## Screening selenium-doped crystals for a given change in volume per atom

Which of 10 selenium-doped crystals has a change in volume per atom of 1.374 %, within 0.200 %? We calculate the change in volume per atom for one candidate at a time with PBEsol in the unnamed code.

From earlier calculations, we have the following values of distance to the site's neighbours for the candidates.

<table>
<tr><th>candidate</th><th>crystal structure</th><th>defect</th><th>mean distance to neighbours (Å)</th></tr>
<tr><td>Sr2CrClO4</td><td>Pbcm</td><td>Se-doped, cell of 32 atoms</td><td>3.4826</td></tr>
<tr><td>Si3N4</td><td>P31c</td><td>Se-doped, cell of 28 atoms</td><td>1.9581</td></tr>
<tr><td>ZrN</td><td>rock salt</td><td>Se-doped, cell of 54 atoms</td><td>2.5194</td></tr>
<tr><td>Zn2PN3</td><td>Cmc2_1</td><td>Se-doped, cell of 36 atoms</td><td>2.3079</td></tr>
<tr><td>La3SnO3</td><td>C2/m</td><td>Se-doped, cell of 28 atoms</td><td>2.8710</td></tr>
<tr><td>KCl</td><td>Immm</td><td>Se-doped, −1% biaxial strain in the (110) plane, cell of 32 atoms</td><td>3.2129</td></tr>
<tr><td>Zn2BiSbO6</td><td>R-3</td><td>Se-doped, cell of 30 atoms</td><td>2.5789</td></tr>
<tr><td>Al4C3</td><td>R-3m</td><td>Se-doped, cell of 49 atoms</td><td>1.8131</td></tr>
<tr><td>Ti4Bi2O11</td><td>C2/m</td><td>Se-doped, cell of 34 atoms</td><td>2.4634</td></tr>
<tr><td>GaIn3Sb2As2</td><td>Pm</td><td>Se-doped, cell of 32 atoms</td><td>2.8793</td></tr>
</table>

Earlier results for selenium-doped crystals show that those with a larger distance to the site's neighbours mostly have a smaller change in volume per atom, which helps guide the choice here.

The first candidate is Se-doped ZrN, with a change in volume per atom of 2.404 %. The last result is too high, which points to a crystal with a larger distance to the site's neighbours. For Se-doped La3SnO3, with 2.8710 Å, we get 3.381 %. This moves away from the target despite the rule of thumb, a reminder that the distance to the site's neighbours is only a rough guide. We continue with Se-doped La3SnO3 set aside. With the result above the target, we try Se-doped Sr2CrClO4, whose distance to the site's neighbours of 3.4826 Å is larger. Its result is -0.150 %. From a linear estimate based on the last two results, the target lies at a distance to the site's neighbours of about 3.2186 Å. Among those left, Se-doped KCl is nearest (3.2129 Å) and gives 1.240 %. This crystal fits the target of 1.374 %, which ends the search.